At which share of Pt replaced by Rh does Pt (fcc) attain a longitudinal speed of sound of 5.75 km/s, within 0.10 km/s? The question was addressed by a series of PBEsol calculations in VASP. Calculations are available only at 0, 25, 50, 75 and 100 %.

An initial calculation at 25 % resulted in 4.65 km/s. The value falls short of the target, and with a single point the direction of change is unknown. A second calculation at 0 % gave 4.19 km/s. Joining the last two results by a straight line puts the target at roughly 85 %. At 75 %, the nearest available setting, the result was 5.78 km/s. This is within the tolerance of the target, and the search was ended after three runs.